Tuning the surface energy of AlRh (CsCl type) by thickness of a film with (110) faces

I ask at which thickness of a film with (110) faces the surface energy of AlRh (CsCl type) reaches 1.79 J/m², within 0.01 J/m², and answer it with PBE calculations in VASP. The available settings are limited to 4.2, 6.4, 8.5 and 10.6 Å. No other settings can be run.

The first run, at 4.2 Å, gives 1.95 J/m². The first run used a setting at one end of the available range, and its result was too high. Only the settings on one side of it are left, so I run 8.5 Å next. It gives 1.83 J/m². That moved toward the target without reaching it. I continue in the same direction to 10.6 Å and get 1.79 J/m². This result lies close enough to 1.79 J/m², and the search ends after three runs.